The question is at which strain along [001] under uniaxial stress the transverse strain of AlAs (zinc blende) reaches -0.175 %, within 0.030 %. It is answered by calculations with PBE+D3(BJ) in CP2K 2026.2. At settings other than -1, -0.5, +0.5 and +1 %, no runs could be done.

A first run is made at -1 %. It gives 0.335 %.

It is known that a crystal that is stretched in one direction usually shrinks across it. With the current value too high, the search therefore moves to +0.5 %, where the result is -0.164 %. With this value the tolerance is met, and the search is complete.